## Mg2Zn2CdO5 (R3m): the strain along [0001] under uniaxial stress needed for a wanted volume per atom

Using PBEsol in SIESTA, I look for the strain along [0001] under uniaxial stress at which Mg2Zn2CdO5 (R3m) reaches a volume per atom of 12.868 Å³, within 0.020 Å³. Runs are available at -3, -1.5, 0, +1.5 and +3 % and at no other settings.

The first run, at 0 %, gives 12.792 Å³. The value so far is too low. Since stretching a crystal usually gives it more volume, I moved to +3 %, which gives 12.941 Å³.

The linear estimate from the last two runs is about +1.5 %. I run the closest setting, +1.5 %, and get 12.871 Å³. This result lies within the tolerance of the target, and I stop after three runs.

Table of runs, in order of execution:

| strain (%) | volume per atom (Å³) |
|---|---|
| 0 | 12.792 |
| 3 | 12.941 |
| 1.5 | 12.871 |